## Finding the share of Y replaced by In that gives Y3AlO6 (R3) a chosen band gap

Calculations with PBE, run in SIESTA, can tell us at which share of Y replaced by In the band gap of Y3AlO6 (R3) comes to 1.8 eV, within a tolerance of 0.1 eV. These calculations start from structures that had already been relaxed, using r2SCAN rather than the method applied here. Only the following settings can be computed: 0, 33.3, 66.7 and 100 %.

The first run, at 66.7 %, gives 2.4 eV. That is too high, and a single run does not show which way to move, so a second run is made at 33.3 %. It gives 3.8 eV. Moving in that direction did not help, so we try 100 % on the opposite side and obtain 1.8 eV. The target of 1.8 eV has now been reached closely enough, and the search finishes after three runs.